The question here is at which biaxial strain in the (0001) plane the volume per atom of SiC (wurtzite) reaches 10.9 Å³, within 0.1 Å³, and we answer it with PBE calculations in GPAW. Keep in mind, though, that runs are possible at -1.5, -0.75, 0, +0.75 and +1.5 % and nowhere in between.

Beginning at 0 %, the result is 10.6 Å³. The value so far is too low, and since stretching a crystal usually gives it more volume, the next setting to try is +0.75 %, which gives 10.7 Å³. Drawing a straight line through the last two points puts the target near +2.25 %, so we go to +1.5 %, the closest available setting, and get 10.9 Å³. That is within the tolerance of the target, so the search stops here.